**Finding the strain along [11-20] under uniaxial stress at which BN (wurtzite) has a desired volume per atom**

The aim was to find the strain along [11-20] under uniaxial stress at which BN (wurtzite) attained a volume per atom of 5.801 Å³ within 0.005 Å³. Calculations were performed with PET-OMAD-S in UPET 0.3.1. Only the settings -2.4, -1.6, -0.8 and 0 % were available for the calculations.

The search began at 0 %, which gave 5.875 Å³. Because stretching a crystal usually gives it more volume and the last result was too high, the search proceeded to −1.6 %. This run gave 5.803 Å³. This result, 5.803 Å³ at −1.6 %, satisfied the target of 5.801 Å³, and the search ended after two runs.